Finding the share of Mo replaced by W that gives MoS2 (single layer) a chosen ionisation energy

At what share of Mo replaced by W does the ionisation energy of MoS2 (single layer) come to 6.15 eV, within 0.01 eV? To answer this, we carried out LDA calculations with VASP. Only the settings 0, 25, 50, 75 and 100 % are accessible in these calculations.

Starting at 100 %, we obtain 5.93 eV. Because the first run was made at an extreme setting and its value came out too low, the search can move in one direction only. With 50 %, the result is 6.04 eV. The last step went in the right direction but not far enough, so the next run goes further, to 25 %. It gives 6.10 eV. Fitting a straight line to the last two points gives an estimate of about 4 %. The next run is at the nearest available setting, 0 %, and gives 6.15 eV. With 6.15 eV at 0 %, the target is met, after four runs.